## Matching a required Young's modulus within crystals that contain indium

Among 11 crystals that contain indium, I looked for one with a Young's modulus of 69 GPa to within 3 GPa, running MACE-MPA-0 in MACE on one candidate after the other. The volume per atom of each candidate is already known from earlier calculations:

| candidate | structure | volume per atom (Å³) |
|---|---|---|
| In4GeO8 | C2/m | 14.141 |
| YScIn2N4 | C2/m | 13.086 |
| In6As5P | Cm | 29.148 |
| ScInO3 | P-3m1 | 12.133 |
| AlInAs2 | P-4m2 | 26.328 |
| AlInCu2O4 | C2/m | 12.307 |
| LiInPt2 | P4/mmm | 15.976 |
| ScGaInSb3 | I4mm | 27.503 |
| Li4InAu2Sn | R3m | 17.431 |
| Al2In2AsP3 | Pm | 24.123 |
| In4AgAu3O8 | Imm2 | 15.583 |

For crystals that contain indium, earlier results link a larger volume per atom to a lower Young's modulus in most cases. This is used to pick the next candidate. The first candidate is Al2In2AsP3, with a Young's modulus of 88 GPa. The last result lies above the target. Going to a larger volume per atom, the choice is AlInAs2 with 26.328 Å³, giving 69 GPa. This is close enough to 69 GPa, and the search ends here after two runs.